We want to find, among 10 crystals that contain platinum, one with a band gap of 4.3 eV give or take 0.1 eV. Each candidate is calculated in turn using VASP with G0W0@PBEsol. The geometries going into these calculations come from a prior relaxation with PBEsol.

For every candidate the mean atomic mass is known in advance, as shown here.

```json
[
  {"candidate": "ZrPtGe", "structure": "half-Heusler", "mean atomic mass (u)": 119.6},
  {"candidate": "CoPt", "structure": "P4/mmm", "mean atomic mass (u)": 127.0},
  {"candidate": "ZrPtSi", "structure": "half-Heusler", "mean atomic mass (u)": 104.8},
  {"candidate": "NaPt2S3", "structure": "R-3m", "mean atomic mass (u)": 84.9},
  {"candidate": "KPt2S3", "structure": "R-3m", "mean atomic mass (u)": 87.6},
  {"candidate": "ScPtSb", "structure": "half-Heusler", "mean atomic mass (u)": 120.6},
  {"candidate": "TiPtGe", "structure": "half-Heusler", "mean atomic mass (u)": 105.2},
  {"candidate": "PtS", "structure": "P4_2/mmc", "mean atomic mass (u)": 113.6},
  {"candidate": "BaPtO3", "structure": "P6_3mc", "mean atomic mass (u)": 76.1},
  {"candidate": "Cs2PtCl6", "structure": "Fm-3m", "mean atomic mass (u)": 74.8}
]
```

The search draws on a trend seen in earlier results for crystals that contain platinum: a higher mean atomic mass mostly comes with a smaller band gap.

Our first calculation is for NaPt2S3, with a result of 1.7 eV. That is too low, so we move to a crystal with a lower mean atomic mass: Cs2PtCl6, at 74.8 u. It gives 4.3 eV. The result lies within the tolerance, which makes this crystal the answer.